### The density across crystals that contain bromine and the search for a target value

Among 11 crystals that contain bromine, we look for a density of 3.895 g/cm³, within 0.090 g/cm³, and run PBEsol in SIESTA on one candidate at a time. The table lists the mean atomic mass of each candidate, which is already known.

```json
[
  {"candidate": "K2CuSbBr6", "structure": "Fm-3m", "mean atomic mass (u)": 74.29},
  {"candidate": "CaLiBr3", "structure": "cubic perovskite", "mean atomic mass (u)": 57.35},
  {"candidate": "Ca2Br3Cl", "structure": "Pm", "mean atomic mass (u)": 59.22},
  {"candidate": "CaBr2", "structure": "rutile", "mean atomic mass (u)": 66.63},
  {"candidate": "Rb2SnBr6", "structure": "Fm-3m", "mean atomic mass (u)": 85.45},
  {"candidate": "Na6CdBr8", "structure": "Fm-3m", "mean atomic mass (u)": 59.31},
  {"candidate": "NaAuBr2", "structure": "R-3m", "mean atomic mass (u)": 94.94},
  {"candidate": "Rb2PdBr6", "structure": "Fm-3m", "mean atomic mass (u)": 84.09},
  {"candidate": "Cu4IBr3", "structure": "P-43m", "mean atomic mass (u)": 77.60},
  {"candidate": "RbBrO3", "structure": "R3m", "mean atomic mass (u)": 42.67},
  {"candidate": "Na3LiAgBr2Cl3", "structure": "Imm2", "mean atomic mass (u)": 44.99}
]
```

Among crystals that contain bromine, a higher mean atomic mass mostly goes with a higher density, according to earlier results. The search uses this to pick the next candidate.

The first candidate is Na6CdBr8, and its density comes out as 3.553 g/cm³.

Too low. The next candidate, CaBr2, has a higher mean atomic mass (66.63 u) and yields 3.385 g/cm³.

With CaBr2, the value moves away from the target despite the rule of thumb. The mean atomic mass is thus not the only factor, and we go on. Since the value lies below the target, we choose a higher mean atomic mass and calculate K2CuSbBr6 (74.29 u), which gives 3.931 g/cm³.

This crystal is the one the search looks for, so it ends here.